This search covers 10 point defects in crystals that contain titanium. It seeks a defect formation energy of 2.1 eV (tolerance 0.3 eV) and calculates it with PBE in VASP for one candidate at a time. Candidates and their outward shift of the neighbours, known from earlier calculations:

| candidate | crystal structure | defect | mean outward shift of neighbours (Å) |
|---|---|---|---|
| Hf2TiCN2 | P-3m1 | N vacancy, cell of 23 atoms | 0.073 |
| ZrTiN2 | R-3m | Ti-on-Zr antisite, cell of 28 atoms | -0.049 |
| TiCu4As2P2 | P4/mmm | Cu vacancy, cell of 35 atoms | -0.182 |
| Ti3TaN4 | P-3m1 | Ta vacancy, cell of 31 atoms | 0.045 |
| Ba2TiPbO6 | Fm-3m | O vacancy, cell of 29 atoms | -0.147 |
| HfTiSi4 | Amm2 | Si vacancy (site 3 of 4), cell of 29 atoms | -0.015 |
| TiO2 | Pbcn | Ti vacancy, cell of 23 atoms | 0.170 |
| SrTiO3 | cubic perovskite | Sr vacancy, cell of 39 atoms | 0.075 |
| TiFeO3 | R3c | O vacancy, cell of 39 atoms | 0.007 |
| TiVO4 | Cmmm | Ti vacancy, +1% biaxial strain in the (001) plane, cell of 23 atoms | 0.204 |

Earlier results for point defects in crystals that contain titanium show that those with a larger outward shift of the neighbours mostly have a higher defect formation energy. This guides the choice here. First: the O vacancy in TiFeO3, with a defect formation energy of 4.5 eV. Too high. Next comes the O vacancy in Ba2TiPbO6, with a smaller outward shift of the neighbours of -0.147 Å, giving 2.1 eV. This is the crystal that was sought, and the search ends.